Screening crystals that contain antimony by Young's modulus

Goal: a Young's modulus of 71 GPa, within 2 GPa, among 11 crystals that contain antimony. Method: SevenNet-l3i5 in SevenNet 0.13.0, applied to one candidate after another. For each candidate, earlier calculations provide the mean nearest-neighbour distance. These values are collected below.

```
candidate      structure  mean nearest-neighbour distance (Å)
Ni3Sn2Sb          P6/mmm                               2.6519
Ca3SbN             Pm-3m                               2.6392
B2SbN3            Cmc2_1                               1.6396
AlGa2Sb3            Imm2                               2.6784
Ga3InSb2P2          Fmm2                               2.5103
BaNa4SrCd2Sb4         Pm                               3.1305
Al2InSb3            P3m1                               2.7211
In6Sb3AsP2          Pmm2                               2.6978
Ga4In2Sb4AsP          Pm                               2.5761
Ga2SbAs            P-4m2                               2.5567
Ca2BiSbO6           C2/m                               2.1154
```

Earlier results for crystals that contain antimony show a trend. Those with a larger mean nearest-neighbour distance mostly have a lower Young's modulus. We use this to guide the choice.

We start with Ca2BiSbO6. The result is 130 GPa. The result is too high. Al2InSb3 has a larger mean nearest-neighbour distance, namely 2.7211 Å. It comes out at 41 GPa. Linear estimate from the last two results: mean nearest-neighbour distance about 2.5169 Å. Closest remaining candidate Ga3InSb2P2 (2.5103 Å) gives 72 GPa. This crystal is the one sought. The search took three runs.